## Determination of the biaxial strain in the (0001) plane that yields a prescribed volume per atom in ZrTi2 (P6/mmm)

The aim is a volume per atom of 19.53 Å³ for ZrTi2 (P6/mmm), with a tolerance of 0.01 Å³. The required biaxial strain in the (0001) plane is located by a series of SevenNet-0 calculations in SevenNet 0.13.0. The settings considered here are restricted to 0, +0.5, +1 and +1.5 %.

At 0 %, a value of 19.43 Å³ is obtained. It is known that stretching a crystal usually gives it more volume. With the current value too low, the calculation was therefore repeated at +0.5 %, which yielded 19.48 Å³. From a straight line through the two most recent results, the target is expected at about +1.00 %. The run is made at +1 %, the nearest available setting, and gives 19.53 Å³. The target is thus reached within the tolerance, and the search was completed after three runs.

A complete list of the runs, arranged chronologically, is given in the following table.

```
strain (%),volume per atom (Å³)
0,19.43
0.5,19.48
1,19.53
```